Al2GaInO6 (R3): adjusting biaxial strain in the (0001) plane to reach a chosen density

This search fixes the biaxial strain in the (0001) plane for which Al2GaInO6 (R3) reaches a density of 5.41 g/cm³, give or take 0.01 g/cm³. Calculations: PBE, Quantum ESPRESSO. The only settings we can calculate are -1.2, 0, +1.2 and +2.4 %.

We begin with −1.2 %, which yields 5.58 g/cm³.

So far the value is too high, and stretching a crystal usually lowers its density. This points to +1.2 % as the next setting. It gives 5.40 g/cm³.

The run at +1.2 % gives 5.40 g/cm³, which meets the target of 5.41 g/cm³. The search takes two runs.

An interpolation between the runs puts an exact 5.41 g/cm³ near +1.07 %.